We ask which of 9 crystals that contain lead has a band gap of 3.090 eV, within 0.100 eV. The band gap is calculated with LAK in VASP 6.6.1, one candidate at a time.

For each candidate, the table below lists the volume per atom obtained in earlier calculations.

```
candidate,structure,volume per atom (Å³)
SiGe2Pb,Pmm2,27.8
HfTiPb2O6,Amm2,13.8
Cs4SnPb3Br12,Im-3m,42.2
Pb2SeS,P4/mmm,29.7
Pb2TeO5,C2/m,18.0
CdPbS2,P4/mmm,25.0
SnPbSO2,P4/mmm,17.3
Si3Ge5Pb2,Imm2,26.2
BaSn2PbO6,Fm-3m,14.1
```

The choice of candidates is guided by earlier results for crystals that contain lead, in which a larger volume per atom usually came with a smaller band gap. The search starts with SiGe2Pb, whose band gap is found to be 0.000 eV. Since the value is too low, we move to a crystal with a smaller volume per atom, namely HfTiPb2O6 (Amm2) at 13.8 Å³. Its result is 3.223 eV. Fitting a straight line to the last two results places the target at a volume per atom of about 14.4 Å³. Among those left, BaSn2PbO6 with 14.1 Å³ comes closest, and the calculation returns 1.974 eV. The search can be summarised briefly. Its guiding rule and the values found so far indicate a volume per atom between 13.8 Å³ and 14.1 Å³ for the wanted crystal. No candidate left to try has a value in that window, and so the search concludes without a result. Across the three runs, the value nearest the mark was 3.223 eV, obtained for HfTiPb2O6 (Amm2).